The question is at which biaxial strain in the (11-20) plane the maximum zone-centre phonon frequency without LO shift of NbN (WC type) reaches 574 cm⁻¹, within 4 cm⁻¹. I answered it with PET-OMAD-S calculations in UPET. Calculations can only be done at -2, -1, 0, +1 and +2 %.

The first run, at 0 %, gives 540 cm⁻¹. That is too low, and one run does not show which way to go, so the second run is at +2 %. It gives 499 cm⁻¹. The straight line through the two most recent points crosses the target at about -1.7 %. Running at -2 %, the nearest option, gives 575 cm⁻¹. With this result inside the tolerance, the search is complete after three runs.